Goal: among 12 crystals of space group Cm, one with a band gap of 1.5 eV, within 0.1 eV. Candidates run one by one with PBEsol in GPAW. Before these runs, each structure was relaxed with PBE. Candidates and their known mean atomic mass:

| candidate | mean atomic mass (u) |
|---|---|
| KZrTiBiO6 | 48.32 |
| AlGa2SbAs2 | 73.01 |
| Al3Ga2Sb2As3 | 68.87 |
| AlGaIn2N4 | 47.80 |
| InTlBi2F8 | 74.10 |
| HfGe2SnO8 | 47.54 |
| CoNiPd2 | 82.62 |
| In3SbAsP | 95.35 |
| Ga7InAs3P5 | 61.41 |
| Al2Ga2SbAs3 | 67.49 |
| Al2GaP3 | 36.10 |
| Sc2AlInO6 | 32.77 |

Earlier results for crystals of space group Cm show that those with a higher mean atomic mass mostly have a smaller band gap. This guides the choice.

Beginning with Al3Ga2Sb2As3, the result is 0.4 eV. The result is too low, so AlGaIn2N4 follows, its mean atomic mass lower at 47.80 u. Result 0.7 eV. That is too low, so the next candidate has a lower mean atomic mass: Al2GaP3, with 36.10 u. It gives 1.5 eV. It is within tolerance, so this is the crystal sought.